Among 9 films that contain oxygen, the aim is to find one whose electron affinity equals 6.160 eV to within 0.090 eV. Candidates are calculated one after another with BLYP in SIESTA. Structural relaxation preceded these calculations and was performed with r2SCAN. The table below lists the band gap of every candidate, taken from earlier calculations.

```
candidate      crystal structure    film  band gap (eV)
NaNO2(010)                  Imm2   8.1 Å            1.8
NaNbO3(11-20)                R3c  11.0 Å            2.6
In2O3(010)                  Pbcn   8.3 Å            0.4
Ta2O5(010)                  Cmmm   6.5 Å            1.8
LuVO4(110)              I4_1/amd   5.0 Å            3.1
TiO2(010)                   Pbca   9.2 Å            2.6
LaClO(101)                P4/nmm  14.2 Å            4.0
TaInO4(010)                 P2/c  11.6 Å            3.1
Au2O3(010)                  Fdd2   6.4 Å            0.2
```

For films that contain oxygen, earlier results indicate that the band gap and the electron affinity mostly move in opposite directions: a larger band gap tends to accompany a smaller value of electron affinity. The choice of candidates follows this.

Starting with TaInO4(010), the electron affinity is found to be 3.577 eV.

Too low a value calls for a smaller band gap, so In2O3(010) (0.4 eV) follows. It gives 5.616 eV.

To raise the value, the next candidate is Au2O3(010), with a smaller band gap of 0.2 eV. Its result is 6.154 eV.

With this result the search for a crystal matching 6.160 eV is complete.